## Finding a crystal with a chosen band gap among crystals of space group I4/mmm

Which of these 8 crystals of space group I4/mmm has a band gap of 0.823 eV, within 0.100 eV? The band gap is calculated for one candidate at a time with LDA in GPAW 26.7.0. The structures come from an earlier relaxation with HSE06. Already known for all candidates is the mean atomic mass, listed below.

| candidate | mean atomic mass (u) |
|---|---|
| Ca2SnO4 | 37.55 |
| HfPb2Se4 | 129.82 |
| Ca2HfO4 | 46.09 |
| Ba4ZrHfTi2O12 | 55.34 |
| Ca4Bi2O | 84.90 |
| Ca2ZrO4 | 33.63 |
| Ba2HfSe4 | 109.86 |
| Ca2PbO4 | 50.19 |

Earlier results for crystals of space group I4/mmm show that those with a higher mean atomic mass mostly have a smaller band gap. We use this to choose the next candidate.

The first candidate is HfPb2Se4. Its band gap comes out at 0.264 eV.

The value falls short, so we pick Ba2HfSe4, with a lower mean atomic mass of 109.86 u. Its result is 0.386 eV.

The linear estimate is a mean atomic mass of about 38.36 u. Ca2SnO4, whose mean atomic mass is 37.55 u, comes nearest and gives 2.907 eV.

Since the result is too high, we turn to Ca4Bi2O, which has a higher mean atomic mass (84.90 u). It gives 0.794 eV.

This crystal meets the target, and we stop.